The task is to determine the pressure that brings the change in volume per atom of BN (zinc blende) to -2.1 % ± 0.1 %, by calculations with PET-OMAD-S in UPET 0.3.1. The accessible settings are limited to 2, 4, 6 and 8 GPa.

A first calculation at 6 GPa yields -1.6 %.

Since the value is too high and one run cannot indicate the direction, 4 GPa is tried next and gives -1.1 %.

By a linear estimate from the two most recent runs, the target lies at about 8.0 GPa. At 8 GPa, the nearest available setting, the result is -2.1 %.

The search ends here, after three runs. The result is within the tolerance.